This section looks for one among 15 crystals of the Cu3Au type with a transverse speed of sound of 2.157 km/s, within 0.050 km/s. Candidates are calculated one at a time with CHGNet 0.3.0 in the chgnet package. Earlier calculations give the volume per atom for every candidate. They are listed below.

| candidate | volume per atom (Å³) |
|---|---|
| GaPt3 | 15.36 |
| Cu3Pd | 12.80 |
| Pt3Pb | 17.65 |
| Mg3Al | 20.85 |
| Ru3Mo | 14.39 |
| Ni3Si | 10.69 |
| Ag3Au | 17.99 |
| Fe3Sn | 13.94 |
| NbRh3 | 14.93 |
| FeNi3 | 10.92 |
| MgPd3 | 15.69 |
| MgZr3 | 22.56 |
| GaNi3 | 11.41 |
| Cd3Pd | 19.28 |
| Fe3Ge | 11.67 |

Among crystals of the Cu3Au type, the volume per atom and the transverse speed of sound mostly move in opposite directions. So a larger volume per atom points to a lower transverse speed of sound. This guides the next choice. The first calculation is for GaPt3. Its transverse speed of sound is 0.900 km/s. This lies below the target. A crystal with a smaller volume per atom is tried next: FeNi3, at 10.92 Å³. The result is 2.129 km/s. The value is close enough to 2.157 km/s. This crystal is therefore the answer.